### Locating a crystal with a given minimum optical phonon frequency among crystals of space group R-3m

In this exercise, the minimum optical phonon frequency of 10 crystals of space group R-3m is calculated one candidate at a time, using r2SCAN in VASP, until one comes within 4.00 cm⁻¹ of 209.77 cm⁻¹. The following table gives the mean nearest-neighbour distance for each candidate, as found in earlier calculations.

| candidate | mean nearest-neighbour distance (Å) |
|---|---|
| LuTlO2 | 2.415 |
| BP | 1.867 |
| Ba2NCl | 2.923 |
| CrAuO2 | 2.019 |
| SrHgO2 | 2.119 |
| BaHgO2 | 2.161 |
| TlBiS2 | 2.937 |
| MgHgO2 | 2.025 |
| KCoO2 | 2.117 |
| CaHgO2 | 2.081 |

To guide the choice, we rely on earlier results for crystals of space group R-3m: where the mean nearest-neighbour distance is larger, the minimum optical phonon frequency is mostly lower. For Ba2NCl, the first candidate, the calculated minimum optical phonon frequency is 65.69 cm⁻¹. To bring the value up, we pick a crystal with a smaller mean nearest-neighbour distance: BP, at 1.867 Å. This gives 212.30 cm⁻¹. That is within the tolerance, so the search ends here after two runs.